This search finds the biaxial strain in the (11-20) plane that brings the mean nearest-neighbour distance of BaCd2P2 (P-3m1) to 2.73 Å, with a tolerance of 0.01 Å. All runs were done with PBEsol in CP2K. Only the settings -3, -1.5, 0, +1.5 and +3 % can be used here, so any value in between has to be judged from these runs.

Starting at 0 %, we obtain 2.76 Å. At this point the result is too high. It is known that stretching a crystal usually moves its atoms apart. Following that, the next run uses -1.5 %, and the value there is 2.73 Å. That meets the target: at -1.5 % the value is 2.73 Å.